The biaxial strain in the (001) plane giving GaIn2SbAs2 (Imm2) a strain normal to the plane of -1.46 % (within 0.10 %) is sought. Each run uses PBE in VASP 6.6.1. Runs are available only at -1.5, -0.75, +0.75 and +1.5 %.

Run 1, at -0.75 %: 0.73 %. Because a crystal that is stretched in a plane usually gets thinner across it, a value that is too high calls for a step toward +0.75 %. Run at +0.75 %: -0.74 %. Estimate by straight line: +1.48 %. Next run at +1.5 %: -1.48 %. That meets the tolerance. No further runs needed.